## Search over biaxial strain in the (001) plane for a wanted maximum zone-centre phonon frequency without LO shift in CdHgS2 (P-4m2)

For CdHgS2 (P-4m2), find the biaxial strain in the (001) plane that gives a maximum zone-centre phonon frequency without LO shift of 272.8 cm⁻¹, within 0.5 cm⁻¹. Method PBE, program GPAW 26.7.0. Runs are possible only at -2.25, -1.5, -0.75 and 0 %.

At 0 % the result is 263.8 cm⁻¹. Value too low at the extreme setting of the first run. That leaves settings on one side only. Next: -0.75 %, giving 267.0 cm⁻¹.

The last two points, joined by a straight line, give about -2.11 %. Closest available is -2.25 %, giving 273.1 cm⁻¹. This is within tolerance, and the search ends after three runs.